Sought among 13 crystals of space group P6/mmm: a longitudinal speed of sound of 10.7 km/s, within 0.2 km/s. Candidates are calculated one at a time with PBE in the unnamed code. Known mean atomic mass of each candidate:

```json
[
  {"candidate": "CdCo6Ge6", "mean atomic mass (u)": 69},
  {"candidate": "HfBe5", "mean atomic mass (u)": 37},
  {"candidate": "HfB2", "mean atomic mass (u)": 67},
  {"candidate": "CaCu5", "mean atomic mass (u)": 60},
  {"candidate": "WO3", "mean atomic mass (u)": 58},
  {"candidate": "MoO3", "mean atomic mass (u)": 36},
  {"candidate": "CaNi5", "mean atomic mass (u)": 56},
  {"candidate": "MgB2", "mean atomic mass (u)": 15},
  {"candidate": "ZrBe5", "mean atomic mass (u)": 23},
  {"candidate": "LaLuRh6B4", "mean atomic mass (u)": 81},
  {"candidate": "ZrHfBe10", "mean atomic mass (u)": 30},
  {"candidate": "CaPd5", "mean atomic mass (u)": 95},
  {"candidate": "Zr3NbB8", "mean atomic mass (u)": 38}
]
```

Previous results for crystals of space group P6/mmm mostly pair a higher mean atomic mass with a lower longitudinal speed of sound, and candidates are chosen accordingly.

For Zr3NbB8, the first candidate, longitudinal speed of sound is 9.3 km/s. Below the target, so a lower mean atomic mass is tried next. ZrBe5, at 23 u, gives 8.8 km/s. For ZrBe5 the value went the wrong way, so mean atomic mass is not the only factor. Continuing. Since the target is undershot, the next candidate is MgB2, whose mean atomic mass is lower at 15 u, and it returns 10.7 km/s. Match found after three runs: this crystal meets 10.7 km/s within tolerance.